At which biaxial strain in the (0001) plane does the density of HfTa2WC4 (R3m) reach 14.76 g/cm³, within 0.03 g/cm³? We answer this with PBEsol calculations in Quantum ESPRESSO 7.5. The calculations can be run at -3, -2, -1 and 0 % and at no other settings.

The search begins at 0 %, with a result of 14.55 g/cm³. The current result is too low, and stretching a crystal usually lowers its density. The search therefore moves to -1 % and obtains 14.74 g/cm³. This meets the target of 14.76 g/cm³ within tolerance, and the search ends after two runs in total.